### Which biaxial strain in the (10-10) plane gives the wanted maximum zone-centre phonon frequency without LO shift for Li3N (P6_3/mmc)

I want the biaxial strain in the (10-10) plane at which the maximum zone-centre phonon frequency without LO shift of Li3N (P6_3/mmc) reaches 625 cm⁻¹, within 1 cm⁻¹. I calculate it with LDA in VASP. The available settings are 0, +0.75, +1.5 and +2.25 %, and nothing in between.

I begin with 0 % and get 640 cm⁻¹. Since the first run sat at an extreme setting and gave too high a value, only one direction is left to search. The next run used +1.5 %. It gave 625 cm⁻¹. That is within the tolerance, so I stop here.